## Which biaxial strain in the (0001) plane gives ZnHgSe2 (P3m1) the wanted mean nearest-neighbour distance

At what biaxial strain in the (0001) plane does the mean nearest-neighbour distance of ZnHgSe2 (P3m1) come to 2.537 Å within 0.001 Å? I determined this with PET-MAD-S 1.6 calculations in UPET. The available runs cover -1, 0, +1 and +2 % and nothing in between.

My first calculation is at 0 %. It gives 2.530 Å. With the value too low, I used what is known from physics: stretching a crystal usually moves its atoms apart. That pointed me to +2 %, and the run gave 2.543 Å. The linear estimate from the last two points is +1.1 %. I take +1 % as the nearest available setting. It gives 2.537 Å. That is close enough, so no further runs were needed.